## ZnSnTeSe (Pm): biaxial strain in the (001) plane required for a given volume per atom

The biaxial strain in the (001) plane at which the volume per atom of ZnSnTeSe (Pm) equals 29.08 Å³, to within 0.10 Å³, is found by calculations in VASP with r2SCAN. The set of settings for which results can be obtained is limited to -3, -2, -1 and 0 %.

A first calculation at 0 % returns 30.47 Å³. The value so far is too high. Since stretching a crystal usually gives it more volume, the next run uses -1 %. It gives 29.96 Å³. Fitting a straight line to the last two runs gives roughly -2.7 %. The closest setting is -3 %, where the value is 28.83 Å³. The target lies between the results at -3 % and -1 %, so the next run is at -2 %, between the two. It gives 29.40 Å³. No setting meets the tolerance. The target 29.08 Å³ lies between the results for -3 % and -2 %, which are neighbours, but neither result is close enough. The closest is -3 %, with 28.83 Å³. A straight line between the two results reaches the target at about -2.6 %.

For reference, the runs are tabulated here in the order in which they were carried out.

| strain (%) | volume per atom (Å³) |
|---|---|
| 0 | 30.47 |
| -1 | 29.96 |
| -3 | 28.83 |
| -2 | 29.40 |